The minimum direct gap of Ba2NaLiAs2 (P-62m) as a function of biaxial strain in the (10-10) plane: locating a target value

Using HSE06@PBE in GPAW 26.7.0, we search for the biaxial strain in the (10-10) plane at which the minimum direct gap of Ba2NaLiAs2 (P-62m) equals 1.439 eV, give or take 0.008 eV. Before these calculations, the structures were relaxed using PBE, which is not the method used for the values here. Calculations are available only at -3, -1.5, 0, +1.5 and +3 %, so the answer has to be one of these settings.

The search opens with a run at 0 %, which gives 1.403 eV. The value is below the target. With only one point we cannot tell the direction, so we try +1.5 % as well, which gives 1.440 eV. That is close enough to 1.439 eV, and the search stops after two runs.